Target: a minimum direct gap of 4.55 eV for Si2GeO6 (C222), to within 0.01 eV, by varying the biaxial strain in the (010) plane. Calculations were done with PBEsol in VASP. We can carry out calculations at -1.6, -0.8, 0, +0.8 and +1.6 %, and at no other settings.

Starting at -0.8 %, we obtain 4.67 eV. The value lies above the target, so a second point at +0.8 % was calculated to fix the direction. It gives 4.61 eV. Linearly, the target should lie near +2.40 %. The closest setting available is +1.6 %, and it gives 4.56 eV. This is close enough to 4.55 eV, and the search ends after three runs.

The full sequence of runs is set out below in the order in which they were made.

```
strain (%),minimum direct gap (eV)
-0.8,4.67
0.8,4.61
1.6,4.56
```